The task is to find the share of Mg replaced by Li at which MgAg (CsCl type) has a maximum zone-centre vibration frequency of 372.17 cm⁻¹. A deviation of 7.00 cm⁻¹ is allowed. Each run is a calculation with PBEsol, done in VASP 6.6.1. A calculation is possible at 0, 33.3, 66.7 and 100 %, but at no other setting.

The first setting is 0 %. The value there is 239.78 cm⁻¹. Step 2. The value from the first run is too low. That run used an end setting, so all remaining settings lie on one side of it. We take 66.7 % next. The result is 357.45 cm⁻¹. Right direction, not far enough. Next is 100 %, which gives 374.46 cm⁻¹. This is within the tolerance, so the search ends.